The aim is the biaxial strain in the (0001) plane giving ZnCu (R-3m) a density of 7.933 g/cm³, within 0.010 g/cm³, found by MACE-MPA-0 calculations in MACE 0.3.16. The computed data cover only the settings 0, +0.75, +1.5 and +2.25 %.

The first run, at 0 %, gives 8.175 g/cm³. The value so far is too high. Since stretching a crystal usually lowers its density, the next run uses +0.75 %, which gives 8.094 g/cm³. A straight line through the last two runs reaches the target at about +2.24 %, and the nearest available setting, +2.25 %, gives 7.934 g/cm³. As this lies within the tolerance, no further runs are needed. The search took three runs.